The minimum direct gap of BaPb2As2O8 (P1) should come to 5.862 eV, within 0.010 eV. Runs with PBE0@PBE in GPAW search for the biaxial strain in the (010) plane that gives it. Structures come from an earlier relaxation with PBEsol. Calculations can be done at -2, -1, 0, +1 and +2 % and at no other settings.

At +1 %, the first run gives 5.693 eV.
Too low. One run gives no direction, so the second is at 0 %, giving 5.743 eV.
The linear estimate from the last two runs is about -2.4 %, so the next run is at -2 %, the nearest setting: 5.864 eV.
This is within tolerance of the target, so the search ends.

Below are all runs from this page, in the order they were made.

| strain (%) | minimum direct gap (eV) |
|---|---|
| 1 | 5.693 |
| 0 | 5.743 |
| -2 | 5.864 |